## Locating a target minimum optical phonon frequency among crystals of three elements

We want to find, among 9 crystals of three elements, one whose minimum optical phonon frequency is 46.3 cm⁻¹ to within 3.0 cm⁻¹. Each candidate is calculated in turn with PET-OMat-S in UPET.

The table below lists the volume per atom of each candidate, taken from earlier calculations.

```
candidate          volume per atom (Å³)
TaNb5C6 (Amm2)                   11.727
Zn2SeS (P6_3mc)                  21.891
Ag2SnTe3 (Cmc2_1)                34.519
FeNiIr2 (P-6m2)                  12.787
NiRu2Mo (P-6m2)                  13.654
BaPd2Bi2 (P4/mmm)                27.998
AlCo2Ru (Heusler)                12.459
Nb4Se3S (P-6m2)                  17.591
Cd3PbTe4 (Amm2)                  39.422
```

Since earlier results for crystals of three elements show that a larger volume per atom mostly goes with a lower minimum optical phonon frequency, this trend serves as a guide in the search.

The first candidate is FeNiIr2, and its minimum optical phonon frequency comes out as 82.8 cm⁻¹. The result is too high. Following the rule of thumb, we pick Nb4Se3S, which has a larger volume per atom of 17.591 Å³, and obtain 92.6 cm⁻¹. Contrary to the rule of thumb, Nb4Se3S takes us further from the target. The volume per atom alone does not decide the outcome. Being above the target, this points to a larger volume per atom, so we try Zn2SeS at 21.891 Å³. It yields 45.9 cm⁻¹. That settles the search: this crystal is the one that was looked for.